We ask at which biaxial strain in its plane the maximum zone-centre phonon frequency without LO shift of HfSeS (single layer) reaches 299.5 cm⁻¹, within 0.7 cm⁻¹. We answer this with LDA calculations in VASP. Calculations are available only at 0, +0.75, +1.5 and +2.25 %.

At +0.75 %, the first calculation yields 309.1 cm⁻¹. This is above the target. We probe a second setting, 0 %, to find the trend. The result is 313.8 cm⁻¹. A linear estimate from the last two runs points to about +2.28 %. We run the closest available setting, +2.25 %. This yields 299.1 cm⁻¹. The target is met at +2.25 %, with 299.1 cm⁻¹. The search used three runs in total.